This search asks which strain along [001] under uniaxial stress gives Si2C3 (I-4m2) a transverse strain of 0.675 %, with a tolerance of 0.060 %. The answer comes from a series of calculations with PBEsol in Quantum ESPRESSO 7.5. Only -2.4, -1.2, +1.2 and +2.4 % are available as settings for the runs, and any answer must be chosen from among them.

At +1.2 %, the starting point of the search, the result is -0.287 %. Since the result so far is too low and since a crystal that is stretched in one direction usually shrinks across it, the sensible next step is -1.2 %. Running it gives 0.310 %. A straight line through the last two runs reaches the target at about -2.7 %. The nearest setting available is -2.4 %, and it gives 0.642 %. The result lies within the tolerance, which means the search is finished. Reaching 0.675 % took three runs.